# Searching among point defects in crystals that contain bismuth for a chosen change in volume per atom

Suppose we need a crystal with a change in volume per atom of -2.2 %, within 0.1 %, from a set of 14 point defects in crystals that contain bismuth. Calculations with PBE+D3(BJ) in VASP are done for one candidate after another. Earlier calculations give the distance to the site's neighbours for every candidate, as listed in the following table.

```
candidate    crystal structure                                             defect  mean distance to neighbours (Å)
BiSbTe3                    R3m                         Ti-doped, cell of 35 atoms                             2.85
In2BiSbTe6                  Cm                         Pb-doped, cell of 30 atoms                             3.15
CuBiSCl2                  Cmcm                                           16.7% Zr                             2.68
BiSb3Te4S2                 R3m                         Se-doped, cell of 30 atoms                             2.90
BiIO                    P4/nmm                         Ti-doped, cell of 24 atoms                             2.02
Bi4I3Br                     Cm                         Pb-doped, cell of 24 atoms                             3.20
Bi3Sb3Te8Se                 Cm                         Sn-doped, cell of 30 atoms                             3.12
Bi2Se3                    Pnma                                           6.25% Cr                             2.86
YBiTe3                     R3m  4.76% I, +0.8% biaxial strain in the (0001) plane                             3.37
MnBi2Te4                  R-3m                          I-doped, cell of 28 atoms                             3.00
BiSb5Te6                  P3m1                         Si-doped, cell of 36 atoms                             2.93
BiSbS2I2                Pmc2_1                         Sn-doped, cell of 24 atoms                             2.63
YBi2SbS6                    Cm                                           8.33% Br                             3.08
Bi5SbSe6                  P3m1                         Pb-doped, cell of 36 atoms                             3.05
```

In earlier results for point defects in crystals that contain bismuth, the distance to the site's neighbours and the change in volume per atom mostly rise together, those with a larger distance to the site's neighbours having a larger change in volume per atom. We follow this trend in choosing.

The first candidate is Pb-doped Bi5SbSe6, and its change in volume per atom comes out as -0.2 %.

Being above the target, this points to a smaller distance to the site's neighbours, so we try Sn-doped BiSbS2I2 at 2.63 Å. It yields -0.4 %.

This is too high, so we turn to a crystal with a smaller distance to the site's neighbours: Ti-doped BiIO, with 2.02 Å. It gives -2.2 %.

This settles the question: Ti-doped BiIO gives -2.2 %, close enough to -2.2 %, after three runs.